### Search among point defects in crystals that contain indium for a wanted defect formation energy

The task was to find which of 11 point defects in crystals that contain indium had a defect formation energy of 4.936 eV, within 0.300 eV. The defect formation energy was calculated with SevenNet-l3i5+D3(BJ) in SevenNet for one candidate at a time. The table below gives the outward shift of the neighbours for each candidate, taken from calculations made earlier.

```json
[
  {"candidate": "GaIn3TeSe3", "crystal structure": "P3m1", "defect": "Se vacancy (site 1 of 3), cell of 31 atoms", "mean outward shift of neighbours (Å)": -0.266},
  {"candidate": "Ga3InSe4", "crystal structure": "P3m1", "defect": "Se vacancy (site 4 of 4), cell of 31 atoms", "mean outward shift of neighbours (Å)": -0.272},
  {"candidate": "AlGaIn2N4", "crystal structure": "P3m1", "defect": "Ga vacancy, cell of 31 atoms", "mean outward shift of neighbours (Å)": 0.152},
  {"candidate": "YScInN3", "crystal structure": "Pmmm", "defect": "In vacancy (site 2 of 2), cell of 23 atoms", "mean outward shift of neighbours (Å)": 0.096},
  {"candidate": "GaInSeS", "crystal structure": "P-6m2", "defect": "Se vacancy, cell of 31 atoms", "mean outward shift of neighbours (Å)": -0.188},
  {"candidate": "InHO2", "crystal structure": "Pmn2_1", "defect": "In vacancy, cell of 31 atoms", "mean outward shift of neighbours (Å)": 0.159},
  {"candidate": "In2Si2O7", "crystal structure": "C2/m", "defect": "O vacancy (site 1 of 3), cell of 32 atoms", "mean outward shift of neighbours (Å)": 0.019},
  {"candidate": "AlInO3", "crystal structure": "R3c", "defect": "Al vacancy, cell of 39 atoms", "mean outward shift of neighbours (Å)": 0.129},
  {"candidate": "Al6GaInN8", "crystal structure": "Pm", "defect": "N vacancy (site 4 of 8), cell of 31 atoms", "mean outward shift of neighbours (Å)": -0.067},
  {"candidate": "Al2Ga5InN8", "crystal structure": "I-4m2", "defect": "Al-on-Ga antisite (site 1 of 2), cell of 32 atoms", "mean outward shift of neighbours (Å)": -0.053},
  {"candidate": "MgGaInO4", "crystal structure": "R3m", "defect": "Mg vacancy, cell of 27 atoms", "mean outward shift of neighbours (Å)": 0.116}
]
```

Earlier results for point defects in crystals that contain indium showed that those with a larger outward shift of the neighbours mostly had a higher defect formation energy, and this guided the choice of candidates.

The calculation for the first candidate, the N vacancy in Al6GaInN8, gave 4.361 eV.

With the result too low, we chose the Al-on-Ga antisite in Al2Ga5InN8, whose outward shift of the neighbours of -0.053 Å was larger. Its calculation gave -1.821 eV.

The Al-on-Ga antisite in Al2Ga5InN8 did not follow the rule of thumb, and its result ended further from the target. The outward shift of the neighbours therefore did not fully decide the outcome, and we carried on. Because the last result was too low, the Ga vacancy in AlGaIn2N4, with a larger outward shift of the neighbours of 0.152 Å, was calculated next and gave 7.648 eV.

From the last two results, a linear estimate pointed to an outward shift of the neighbours of about 0.093 Å. Among the remaining candidates, the In vacancy in YScInN3 was closest, with 0.096 Å, and its result was 4.886 eV.

With this result close enough to 4.936 eV, the search among the crystals was complete.